## Adjusting strain along [100] under uniaxial stress to reach a chosen density in W3MoS8 (Imm2)

At which strain along [100] under uniaxial stress does the density of W3MoS8 (Imm2) come to 7.450 g/cm³, within 0.010 g/cm³? Calculations with GFN1-xTB, run in tblite, are used to settle this. Calculations are limited to a fixed set of settings, namely -4.5, -3, -1.5 and 0 %.

A first calculation at 0 % yields 7.290 g/cm³. The value obtained so far is too low. Because stretching a crystal usually lowers its density, the search moves to -3 %, which gives 7.446 g/cm³. The value is close enough to the target, and the workflow ends the search at this point.